**A target minimum direct gap among crystals of space group R-3m**

Which of 12 crystals of space group R-3m has a minimum direct gap of 4.566 eV, within 0.090 eV? Candidates are calculated one at a time with rev-vdW-DF2 using VASP 6.6.1.

Each candidate has a known volume per atom from previous calculations. The table shows these values.

| candidate | volume per atom (Å³) |
|---|---|
| Tl2O | 23.33 |
| ScInN2 | 12.08 |
| La2GeBr2 | 33.20 |
| AlTe | 31.43 |
| MgCN2 | 10.88 |
| La2GeI2 | 37.09 |
| ZnI2 | 32.13 |
| NaSbS2 | 22.72 |
| Bi4Te5Se | 33.75 |
| Bi2Te2S | 31.65 |
| La2GeCl2 | 30.35 |
| Pb2SeS | 27.89 |

Candidates are chosen with one trend in mind. In earlier results for crystals of space group R-3m, those with a larger volume per atom mostly show a smaller minimum direct gap.

First, ZnI2 is calculated. It gives 1.737 eV. The value is too low. The next crystal, ScInN2, has a smaller volume per atom of 12.08 Å³. The result is 2.412 eV. The value falls short of the target. The search moves to a smaller volume per atom. MgCN2 has 10.88 Å³ and gives 4.565 eV. The result is within the tolerance of the target. This crystal is the answer, found after three runs.